To find the number of layers at which WS2 (P6_3/mmc) attains an ionisation energy of 6.0 eV, within 0.1 eV, we performed a series of LDA calculations with PySCF 2.15.1. Prior to these calculations, the crystal structures were relaxed with rev-vdW-DF2. Since runs are possible only at 1, 2, 3 and 5 layers, the answer is restricted to these values.

The search started from 3 layers, which gives a value of 5.4 eV. Being too low, this result called for a second run to establish the direction of change. At 1 layer, we obtain 5.9 eV. This value lies within the tolerance, so the search was complete after two runs.